The aim is to find the biaxial strain in the (100) plane at which the mean nearest-neighbour distance of WMoAs2P2 (Cm) equals 2.362 Å to within 0.001 Å. I use r2SCAN calculations carried out with VASP 6.6.1. For this question I was limited to -1, 0, +1 and +2 %.

I begin at 0 %, where I find 2.354 Å.

At this point my result was too low. It is known that stretching a crystal usually moves its atoms apart, so the next setting I chose was +2 %, and it yielded 2.369 Å.

From a linear estimate based on the last two runs, I expect the target near +1.1 %. I run the closest available setting, +1 %, and obtain 2.363 Å.

This matches the target of 2.362 Å within the tolerance, so I stopped the search after three runs.